Calculations with rev-vdW-DF2 in VASP are used to determine the biaxial strain in the (0001) plane at which the volume per atom of PtS2 (CdI2 type) equals 18.18 Å³, within 0.01 Å³. Only a limited set of settings is available for the calculations, namely -3.6, -2.4, -1.2 and 0 %.

The search is begun at 0 %, where 18.13 Å³ is found. The value from the first run, made at a limiting setting, is too low. The search is thus confined to one side, and −1.2 % is tried next, giving 18.18 Å³. The result agrees with the target within the tolerance, so the search is stopped after two runs.